Finding a crystal with a given band gap among crystals of two elements

Using r2SCAN+D3(BJ) in the unnamed code, we calculate the band gap of 14 crystals of two elements one at a time until we find one that reaches 7.17 eV within 0.20 eV. To steer the search we use the mean atomic mass, which is already known for every candidate, as shown in the table below.

```
candidate           mean atomic mass (u)
CdS (zinc blende)                  72.23
HfSe3 (P2_1/m)                    103.85
RuO2 (rutile)                      44.36
WO2 (R3m)                          71.95
HfRh3 (Cu3Au type)                121.81
Mg3N2 (R-3c)                       20.19
WSe2 (P6_3mc)                     113.93
CO2 (rutile)                       14.67
CdTe (wurtzite)                   120.00
CdF2 (fluorite)                    50.14
TiSe2 (R3m)                        68.60
IrO2 (P4_2/mnm)                    74.74
LaTe2 (P4/nmm)                    131.37
TiO2 (Fd-3m)                       26.62
```

Within crystals of two elements, earlier results show that a smaller band gap is mostly found together with a higher mean atomic mass, and we let this guide the choice.

Beginning with HfSe3, we find a band gap of 0.53 eV. To raise the result, a candidate with a lower mean atomic mass is selected: CO2 (14.67 u), giving 7.29 eV. That falls within the tolerance, so the search ends here with this crystal after two runs.